My question here is simple: what strain along [1-100] under uniaxial stress brings the volume per atom of Zn3Se2S (P3m1) to 21.942 Å³, give or take 0.006 Å³? To find out, I ran Stillinger-Weber calculations in LAMMPS. I could only run the calculations at -0.5, 0, +0.5 and +1 %, so the answer has to come from those settings.

My first run, at 0 %, gives 21.853 Å³. So far the value was too low. It is well established that stretching a crystal usually gives it more volume, so the next setting to try was +0.5 %, and it gave 21.895 Å³. By a straight line through the last two points, the target should lie around +1.06 %. At +1 %, the nearest setting, the result is 21.938 Å³. That result lies within the tolerance, so three runs were all it took.

For completeness, here are all the runs described above, in the order I made them.

```json
[
  {"strain (%)": 0, "volume per atom (Å³)": 21.853},
  {"strain (%)": 0.5, "volume per atom (Å³)": 21.895},
  {"strain (%)": 1, "volume per atom (Å³)": 21.938}
]
```